The task is to find, among 12 point defects in crystals that contain indium, a crystal with a substitution energy of 1.92 eV, to within 0.09 eV. Each candidate is calculated separately with r2SCAN in GPAW 26.7.0. The following table gives the distance to the site's neighbours of the candidates, taken from earlier calculations.

| candidate | crystal structure | defect | mean distance to neighbours (Å) |
|---|---|---|---|
| GaInTe2 | I4/mcm | Pb-doped, cell of 32 atoms | 3.551 |
| AlInAs2 | P3m1 | Mg-doped, cell of 36 atoms | 2.597 |
| In2PTe | R-3m | Se-doped, cell of 28 atoms | 2.922 |
| Al4GaInAs6 | C222 | Sb-doped, cell of 24 atoms | 2.615 |
| InN | wurtzite | As-doped, cell of 36 atoms | 2.497 |
| Ga2InBi2Sb | P3m1 | Ge-doped, cell of 24 atoms | 2.806 |
| InBSb2 | P-4m2 | Sn-doped, cell of 32 atoms | 2.794 |
| GaInSe3 | R32 | Zn-doped, cell of 30 atoms | 2.679 |
| InCuSe2 | I-42d | Pt-doped, cell of 32 atoms | 2.483 |
| In4PN3 | P-43m | Ge-doped, cell of 32 atoms | 2.478 |
| AlIn2Sb2As | P3m1 | Se-doped, cell of 24 atoms | 2.710 |
| AlGaIn2As4 | P3m1 | Zn-doped, cell of 32 atoms | 2.480 |

Earlier results for point defects in crystals that contain indium show that those with a larger distance to the site's neighbours mostly have a lower substitution energy. This guides the choice of the next candidate.

The search begins with As-doped InN, which gives 0.96 eV. The value is too low. Zn-doped AlGaIn2As4, with a smaller distance to the site's neighbours of 2.480 Å, comes next and gives 1.06 eV. This is too low, so the next candidate has a smaller distance to the site's neighbours: Ge-doped In4PN3, with 2.478 Å. It gives 2.48 eV. The search ends without a match. Based on the results so far and the search rule, the wanted crystal should have a distance to the site's neighbours between 2.478 Å and 2.480 Å, but none of the untried candidates falls in that range. The closest result came from Ge-doped In4PN3, with 2.48 eV.